Search among crystals of space group I-42d for a given minimum optical phonon frequency

Sought: a crystal, out of 8 crystals of space group I-42d, whose minimum optical phonon frequency is within 4.00 cm⁻¹ of 157.38 cm⁻¹. Method: PET-OMAD-S+D3(BJ). Program: UPET 0.3.1. One candidate per run. Known mean atomic mass of the candidates:

```
candidate  mean atomic mass (u)
ZnGeSb2                      95
ZnGeP2                       50
CdSiP2                       51
GaCuSe2                      73
ZnGeAs2                      72
MgSnN2                       43
Be2SeS                       32
GaAlSb2                      85
```

In earlier results for crystals of space group I-42d, mean atomic mass and minimum optical phonon frequency mostly move in opposite directions, with a higher mean atomic mass corresponding to a lower minimum optical phonon frequency. Candidates are chosen accordingly.

Starting with GaAlSb2 gives 55.67 cm⁻¹. This is too low, so a crystal with a lower mean atomic mass is next: Be2SeS, with a mean atomic mass of 32 u. It gives 153.54 cm⁻¹. Be2SeS meets the target with 153.54 cm⁻¹, after two runs.